Adjusting share of Ga replaced by Al to reach a specified band gap in Ga2In3P5 (I-4m2)

The aim is to find the share of Ga replaced by Al at which Ga2In3P5 (I-4m2) has a band gap of 0.989 eV, within 0.020 eV. Each run is an LDA calculation in GPAW 26.7.0. The structures used here come from an earlier relaxation with HSE06. Calculations are limited to 0, 25, 50, 75 and 100 %.

At 75 %, the result is 1.023 eV. Since one run cannot show the direction, and the value is above the target, the next run is at 50 %. It yields 0.947 eV. Between the neighbouring settings 50 % and 75 % the result passes through 0.989 eV, yet neither is within tolerance. The nearer of the two is 75 %, giving 1.023 eV. The linear estimate for the target is about 64 %.